Search among crystals of two elements for a specified band gap

A band gap of 1.6 eV, to within 0.2 eV, is sought among 13 crystals of two elements. One candidate at a time is calculated with PBE+D3 in VASP. Structural relaxation was carried out in advance with PBEsol. The candidates are listed below together with their known mean atomic mass.

| candidate | mean atomic mass (u) |
|---|---|
| Al2O3 (R3m) | 20.39 |
| TeO2 (P4_32_12) | 53.20 |
| AgAu4 (C2/m) | 179.15 |
| ZnCu (R-3m) | 64.46 |
| AlP (zinc blende) | 28.98 |
| SiGe7 (C2/m) | 67.06 |
| Sr3As4 (Fdd2) | 80.36 |
| Ga2O3 (C2/m) | 37.49 |
| Al2O3 (C2/m) | 20.39 |
| InCd (P4/nmm) | 113.61 |
| SnBi (Cmce) | 163.84 |
| Si3N4 (P31c) | 20.04 |
| InCd (Pmmn) | 113.61 |

The choice is guided by earlier results for crystals of two elements, in which the band gap is mostly smaller where the mean atomic mass is higher. The first candidate is SnBi, and its band gap comes out as 0.0 eV. As the value lies below the target, InCd (P4/nmm) is selected, having a lower mean atomic mass of 113.61 u. It gives 0.0 eV. Too low a value calls for a lower mean atomic mass, and SiGe7, with 67.06 u, is calculated next, yielding 0.3 eV. Since the result is too low, a lower mean atomic mass is required. The candidate AlP (28.98 u) gives 1.6 eV. This is the crystal that was sought, and the search ends after four runs.